A crystal with an effective electron mass of 0.52 mₑ, within 0.04 mₑ, is sought among 12 crystals that contain oxygen. One candidate at a time is calculated with WC in Quantum ESPRESSO 7.5.

The minimum direct gap of each candidate is known from earlier calculations. The values are listed below.

| candidate | minimum direct gap (eV) |
|---|---|
| LaScAl2O6 (R32) | 3.86 |
| K2GePbO4 (C2) | 2.98 |
| AgPO3 (R3m) | 1.36 |
| SiO2 (Ama2) | 5.75 |
| SrTiO3 (cubic perovskite) | 2.20 |
| Rb2TaNbO6 (Fm-3m) | 1.72 |
| ScGaCu2O4 (P-3m1) | 1.55 |
| AlInO3 (R-3) | 2.80 |
| K2TaNbO6 (Fm-3m) | 1.80 |
| Cs2TaNbO6 (Fm-3m) | 1.54 |
| K2BaGeO4 (I-4) | 3.01 |
| MgZn3O4 (Amm2) | 1.21 |

The choice of candidates is guided by earlier results for crystals that contain oxygen. In these, the effective electron mass is mostly larger when the minimum direct gap is larger.

Starting with Rb2TaNbO6, the result is 0.39 mₑ. This result is too low, so the next candidate should have a larger minimum direct gap. It is SrTiO3, with a minimum direct gap of 2.20 eV, and gives 0.54 mₑ. This value is within the tolerance. The search ends with this crystal, after two runs.